Runs with LDA in SIESTA are used to find the biaxial strain in the (0001) plane at which In3Ag7 (P3m1) has a volume per atom of 17.786 Å³, to within 0.020 Å³. Calculations are available only at the following settings: -2.25, -1.5, -0.75 and 0 %.

The first run, at -2.25 %, gives 17.718 Å³. As the result to date is too low, and because stretching a crystal usually gives it more volume, the search moves to -0.75 %. This gives 17.962 Å³. A linear estimate based on the last two runs gives about -1.83 %. Taking the nearest available setting, -1.5 %, the result is 17.823 Å³. Between the adjacent settings -2.25 % and -1.5 % the result passes through the target of 17.786 Å³, but neither value is within the tolerance, so no setting is found. Of the two, -1.5 % comes closest, at 17.823 Å³. By linear interpolation the target corresponds to approximately -1.76 %.